# Finding the thickness of a film with (11-20) faces that gives AlBN2 (P3m1) the wanted electron affinity

Goal: the thickness of a film with (11-20) faces that brings the electron affinity of AlBN2 (P3m1) to 2.798 eV, within 0.030 eV. Each run is a calculation with TPSS in VASP. These calculations start from structures relaxed earlier with r2SCAN. For reference, the settings that can be run are 4.3, 5.7, 7.1 and 8.6 Å. Values in between cannot be computed directly.

The first run, at 8.6 Å, gives 2.182 eV. The value from the first run, taken at an end of the range, was too low. The settings left to try all lie on the same side of it. Of these, 7.1 Å is next, with a result of 2.250 eV. Closer, but not there yet. I continue to 4.3 Å and get 2.817 eV. This meets the target of 2.798 eV within the tolerance, which ends the search.